The uniaxial stress of HfTiN (Cmmm) depends on the strain along [010] under uniaxial stress, and PBEsol runs in VASP are used to find where it reaches -10.215 GPa, within 0.900 GPa. Runs are available only at the following settings: -2.4, -1.2, +1.2 and +2.4 %.

Starting at -1.2 %, the run returns -4.905 GPa. -2.4 % is chosen next because the value is too high and more stretching needs more tensile stress. The calculation returns -10.211 GPa. With this result inside the tolerance, the workflow finishes after two runs.